Which of the crystals of three elements has the wanted volume per atom

The question was which of 11 crystals of three elements had a volume per atom of 19.38 Å³, within 0.70 Å³. We calculated the volume per atom one candidate at a time, with rev-vdW-DF2 in CP2K.

The table below lists the known mean atomic mass of each candidate.

| candidate | structure | mean atomic mass (u) |
|---|---|---|
| Li2GaIr | F-43m | 68.96 |
| GeSn2N4 | R3m | 52.30 |
| NbV4Si3 | I4/mcm | 47.62 |
| NiSO | R3m | 35.58 |
| SnSeS | P3m1 | 76.58 |
| GaBiI | P-3m1 | 135.20 |
| InCuTe2 | P-4m2 | 108.39 |
| Cs2PtF6 | P-3m1 | 63.88 |
| In3AsP2 | I-4m2 | 80.22 |
| ZrHfS4 | P2/m | 66.33 |
| Sn4Se7S | Pm | 88.31 |

The choice followed earlier results for crystals of three elements. In these, the volume per atom was mostly larger where the mean atomic mass was higher.

A first calculation on NiSO gave a volume per atom of 13.45 Å³.

This was too low. We picked GeSn2N4, with a higher mean atomic mass of 52.30 u. The result was 12.81 Å³.

This time the rule of thumb failed. GeSn2N4 was further from the target. So mean atomic mass was not all that counted, and we continued. Since the result is too low, we choose SnSeS, whose mean atomic mass of 76.58 u is higher. The calculation gives 25.04 Å³.

Fitting a straight line to the last two results gave a mean atomic mass of about 65.34 u. The next run was on ZrHfS4, with 66.33 u. The value was 21.81 Å³.

The linear estimate gave a mean atomic mass of about 58.62 u. Cs2PtF6, at 63.88 u, was the nearest candidate left. Its result was 18.97 Å³.

This was the one. It met the target of 19.38 Å³, and the search ended after five runs.